Which of the crystals of space group Cm has the band gap I want?

The aim is a crystal with a band gap of 1.4 eV, within 0.1 eV, chosen from 8 crystals of space group Cm. Candidates are calculated one by one with SCAN in VASP. I should add that the structures themselves were relaxed earlier with PBE+D3(BJ), not with the method used for these values. What I have to start with is the mean atomic mass of each candidate, listed below.

```
candidate    mean atomic mass (u)
VInAs2I2                    94.90
Ga5In3TeSe7                 85.84
LaYC2I2                     84.27
Pt2SnSe3S3                  93.55
Mo2SeS3                     61.18
Nb2SeS3Br4                  68.06
Sn4Se5S3                    80.49
Nb2Se3SBr4                  77.44
```

For crystals of space group Cm, I know from earlier results that the band gap mostly falls as the mean atomic mass rises. Where I need a smaller band gap, I pick a candidate whose mean atomic mass is higher.

Starting with Pt2SnSe3S3, I get 0.3 eV. That is too low, so I turn to a crystal with a lower mean atomic mass: Nb2SeS3Br4, at 68.06 u. It gives 1.4 eV. This is close enough to the target of 1.4 eV, so I stop here with this crystal after two runs.